Tuning the mean nearest-neighbour distance of SrTiSi2 (Pmc2_1) through the pressure

To find the pressure at which SrTiSi2 (Pmc2_1) attains a mean nearest-neighbour distance of 2.554 Å, within 0.008 Å, we performed a series of PBEsol calculations with VASP 6.6.1. Since runs are possible only at 0, 2, 4 and 8 GPa, the answer is restricted to these values.

Starting at 4 GPa, we obtain 2.580 Å. It is known that pressure usually brings the atoms closer together. As the current result was too high, this pointed to 8 GPa as the next setting, and the run there gave 2.539 Å. The search ended without a suitable setting. The results for the neighbouring settings 4 GPa and 8 GPa bracket the target of 2.554 Å, but neither lies within the tolerance. The closer of the two is 8 GPa, at 2.539 Å, and linear interpolation between them places the target at about 6.5 GPa.